Among 10 crystals that contain niobium, one is wanted with a density of states near the Fermi level of 1.514 states/eV per atom, give or take 0.030 states/eV per atom. The density of states near the Fermi level comes from r2SCAN-L calculations in VASP 6.6.1, run for one candidate at a time.

Here are the candidates together with their volume per atom, as found in earlier calculations.

```
candidate          volume per atom (Å³)
TaNbGe (I4/mmm)                    17.5
Nb3AlCu2 (P4/mmm)                  15.5
SrLaNb2O6 (I-42m)                  13.2
Nb3Sn (Pm-3n)                      18.7
NbGe (P2_13)                       17.1
NbW (Cmmm)                         16.9
TaNbN (P4/nmm)                     13.2
NbVC2 (R-3m)                       10.2
TaNbCN (R3m)                       11.1
NbRu (Cmmm)                        15.9
```

Earlier results for crystals that contain niobium show that those with a larger volume per atom mostly have a higher density of states near the Fermi level, which helps guide the choice.

First up is NbVC2, with a result of 0.460 states/eV per atom.

That is below the target. Next comes Nb3Sn, with a larger volume per atom of 18.7 Å³, and it gives 1.511 states/eV per atom.

This is the crystal that was being looked for, so the search ends here.